The question is at which biaxial strain in the (001) plane the volume per atom of Ti2N (I4_1/amd) reaches 12.797 Å³, within 0.030 Å³. This is answered by calculations with PBE in VASP 6.6.1. Only a fixed set of settings can be used for the runs, namely -0.75, 0, +0.75 and +1.5 %.

Starting at 0 %, the result is 12.727 Å³.

The value so far is too low. Since stretching a crystal usually gives it more volume, the next run uses +1.5 %, which gives 12.990 Å³.

A linear estimate from the last two runs puts the target at about +0.40 %. The closest setting available, +0.75 %, was used and gives 12.859 Å³.

No available setting reaches the target of 12.797 Å³ within tolerance. It is bracketed by the neighbouring settings 0 % and +0.75 %, of which +0.75 % is closer, with 12.859 Å³. From a straight line between the two results, the target would be met at about +0.40 %.

A summary of all runs, in the order of execution, is given here.

| strain (%) | volume per atom (Å³) |
|---|---|
| 0 | 12.727 |
| 1.5 | 12.990 |
| 0.75 | 12.859 |